This brief looks for the biaxial strain in the (100) plane at which Ca2SiO4 (I4/mmm) has a density of 3.67 g/cm³, to within 0.01 g/cm³. The calculations use PET-OMat-S and are run with UPET. For reference, the available settings are -1, 0, +1 and +2 %, and no others.

The first run, at 0 %, gives 3.75 g/cm³. A value that is too high calls for a change of setting, and stretching a crystal usually lowers its density. The next choice is +1 %, with a result of 3.70 g/cm³. The last two points define a straight line that meets the target at about +1.6 %. At +2 %, the closest available setting, the value is 3.65 g/cm³. No setting meets the target of 3.67 g/cm³. The neighbouring settings +1 % and +2 % give results on either side of it, and both fall outside the tolerance. Of these, +2 % comes closest at 3.65 g/cm³. Interpolating linearly, the target would be reached at about +1.6 %.

All runs described so far appear in the following table, in the order they were carried out.

| strain (%) | density (g/cm³) |
|---|---|
| 0 | 3.75 |
| 1 | 3.70 |
| 2 | 3.65 |